## Searching crystals of space group R32 that contain oxygen for a chosen transverse speed of sound

To find which of 14 crystals of space group R32 that contain oxygen reaches a transverse speed of sound of 2.52 km/s, to within 0.10 km/s, the candidates go through SevenNet-l3i5 calculations in SevenNet one at a time. The following table lists the known mean atomic mass of each candidate.

```
candidate   mean atomic mass (u)
ScAlO3                      24.0
RbMg2BO3F2                  25.7
RbZn2BO3F2                  34.8
KBe2BH2O3                   13.1
ScGaO3                      32.5
ScAl2GaO6                   26.5
ScInO3                      41.6
YAlO3                       32.8
La3AlO6                     54.0
Sc4S3O3                     32.4
Sc3AlO6                     25.8
CdSnO3                      55.8
HgGeO3                      64.2
HgPbO3                      91.2
```

A pattern from earlier results for crystals of space group R32 that contain oxygen helps here: those whose mean atomic mass is higher mostly have a transverse speed of sound that is lower.

Calculated first, HgPbO3 yields a transverse speed of sound of 1.46 km/s. The result is too low. Aiming higher, we pick a candidate with a lower mean atomic mass, namely HgGeO3 with 64.2 u, and obtain 1.68 km/s. The value is below the target, so the next choice is CdSnO3, with a lower mean atomic mass of 55.8 u, and it gives 2.49 km/s. The value lies within the tolerance, which makes this crystal the answer to the search.